Determination of the thickness of a hydrogen-capped film with (110) faces required for a target ionisation energy in GeSn (zinc blende)

The thickness of a hydrogen-capped film with (110) faces at which the ionisation energy of GeSn (zinc blende) reaches 4.32 eV, within 0.02 eV, was determined from AM05 calculations performed with SIESTA 5.4.2. The atomic positions and cell parameters had been optimized with PBE before these calculations were performed. Only the settings 4.4, 6.6, 8.8 and 11 Å could be sampled in the calculations.

At 4.4 Å, a value of 4.82 eV was obtained. The first run sat at the edge of the available settings and exceeded the target. The search therefore moved inward to 8.8 Å, where the result was 4.40 eV. The direction of the last step was correct, but a larger change was needed. At 11 Å, a value of 4.33 eV was found. The target of 4.32 eV is thus met within the tolerance, and the search was concluded after three runs.